Which of 12 crystals of four elements has a maximum zone-centre phonon frequency without LO shift of 734 cm⁻¹, within 20 cm⁻¹? The maximum zone-centre phonon frequency without LO shift is calculated with SevenNet-l3i5+D3(BJ) in SevenNet 0.13.0, one candidate at a time. The table below lists the bulk modulus of every candidate, taken from earlier calculations.

| candidate | bulk modulus (GPa) |
|---|---|
| Al2Ga6TeSe7 (P3m1) | 27.3 |
| Sc3AlIn2N6 (Cm) | 200.9 |
| ZrHf3N4Cl4 (Cm) | 58.6 |
| HfTiPb2O6 (Fm-3m) | 174.9 |
| AlCuNCl (P3m1) | 128.3 |
| BiSb3Te2Se4 (Pm) | 37.2 |
| TiSnPb2O6 (P4mm) | 115.1 |
| NaSn2BiO6 (P4/mmm) | 152.9 |
| Bi2Sb2Te3Se3 (Cm) | 37.9 |
| ZnCd3Te2Se2 (P3m1) | 45.7 |
| Sr2ScTaO6 (P4/mmm) | 156.2 |
| Cs2GeI3Cl3 (R3m) | 13.0 |

For crystals of four elements, earlier results show that bulk modulus and maximum zone-centre phonon frequency without LO shift mostly rise together: a higher bulk modulus usually means a higher maximum zone-centre phonon frequency without LO shift. The choice follows from this. The search starts with ZrHf3N4Cl4, which gives 668 cm⁻¹. The result is below the target. We therefore turn to a crystal with a higher bulk modulus, namely TiSnPb2O6 (115.1 GPa), and obtain 731 cm⁻¹. No further crystals need to be checked, since this one is within the tolerance of the target.